## Locating the biaxial strain in the (100) plane at which SnSiO4 (Cmmm) attains a target static permittivity

The aim is to find the biaxial strain in the (100) plane that brings the static permittivity of SnSiO4 (Cmmm) to 11.54 with a tolerance of 0.20. Calculations are carried out at the LDA level in the unnamed plane-wave code. No settings other than -1.6, -0.8, 0, +0.8 and +1.6 % were included in the calculations.

Starting at 0 %, we obtain 12.59.

The value so far is above the target. To establish the direction of change, a second run is made at +1.6 %, returning 14.80.

A linear estimate from the two latest runs gives approximately −0.76 %. Running at the nearest available setting, −0.8 %, yields 11.93.

Moving further in the same direction, to −1.6 %, is required, as the last step did not go far enough. The result is 11.44.

The result agrees with 11.54 to within the tolerance, so the search ends here, after four runs in total.